Screening crystals that contain lead by minimum direct gap

The task: among 14 crystals that contain lead, find one with a minimum direct gap of 3.33 eV, within 0.10 eV. Each candidate is calculated in turn with PBE in GPAW. We start from earlier calculations. They give the following formation energy for the candidates.

| candidate | formation energy (eV/atom) |
|---|---|
| CdPbTeS (R3m) | -0.395 |
| Cs2GePbI6 (P4/mmm) | -1.037 |
| TiSnPb2O6 (Fm-3m) | -1.799 |
| SrZrTiPbO6 (I-4) | -2.782 |
| CaPt3PbO8 (R3m) | -1.026 |
| Ag2SnPbSe4 (I-4) | -0.276 |
| SnPbO3 (cubic perovskite) | -1.331 |
| BaPbCl2F2 (R-3m) | -2.295 |
| GePb3Te4 (P4/mmm) | -0.284 |
| CsSnPbCl5 (Fmmm) | -1.387 |
| Cd2PbF6 (I4/mmm) | -2.211 |
| HgPbTe2 (P3m1) | -0.191 |
| Cs4PbCl6 (R-3c) | -1.831 |
| Pb8Te3Se3S2 (Pm) | -0.395 |

For crystals that contain lead, earlier results help. When the formation energy is higher, the minimum direct gap is mostly smaller. The choice follows this trend.

The search begins with Pb8Te3Se3S2. It gives 0.96 eV. The value is below the target. Next is TiSnPb2O6, with a lower formation energy of -1.799 eV/atom. It gives 2.52 eV. A straight line through the last two results puts the target at a formation energy of about -2.528 eV/atom. Of those left, BaPbCl2F2 comes nearest, at -2.295 eV/atom. It gives 3.55 eV. Draw a straight line through the last two results. It reaches the target near a formation energy of -2.189 eV/atom. The closest remaining candidate is Cd2PbF6 (-2.211 eV/atom), which gives 3.32 eV. The result matches 3.33 eV within the tolerance. The search among the crystals stops here.